**Which biaxial strain in the (001) plane brings MnFeCoNi (P2/m) to the target net spin moment per atom?**

This part looks for the biaxial strain in the (001) plane that gives MnFeCoNi (P2/m) a net spin moment per atom of 1.108 μB, within 0.010 μB. All runs use PBE in VASP. The settings we can compute are limited to -2.25, -1.5, -0.75 and 0 %.

We start at 0 %, which gives 1.395 μB.

A first run at the outermost setting gave a value that was too high. The only way to go from there is toward the other end, so we tried -0.75 % next and got 1.219 μB.

Following a straight line through the last two runs, the target falls at about -1.22 %. So the next run is at -1.5 %, the nearest available setting, giving 1.159 μB.

The linear estimate from the last two runs is about -2.14 %. The nearest setting we can use is -2.25 %, and it gives 1.108 μB.

With that, the result is within the tolerance and the search is done.